The question is at which biaxial strain in the (001) plane the mean nearest-neighbour distance of MnFe2Ni9 (P4/mmm) reaches 2.4852 Å, within 0.0010 Å. Calculations with MEAM in LAMMPS answer it. Runs are available only at -1, -0.5, 0, +0.5 and +1 %.

The first run, at 0 %, gives 2.5078 Å.

The last result was too high. The next setting was chosen on the side indicated by a known effect. That effect is that stretching a crystal usually moves its atoms apart. With -0.5 %, the value is 2.4984 Å.

A straight line through the last two runs reaches the target at about -1.20 %. The nearest available setting is -1 %. It gives 2.4858 Å.

The search finished after three runs. The last result is within the tolerance.

The following table gives every run from the text above. The rows follow the order of the runs.

| strain (%) | mean nearest-neighbour distance (Å) |
|---|---|
| 0 | 2.5078 |
| -0.5 | 2.4984 |
| -1 | 2.4858 |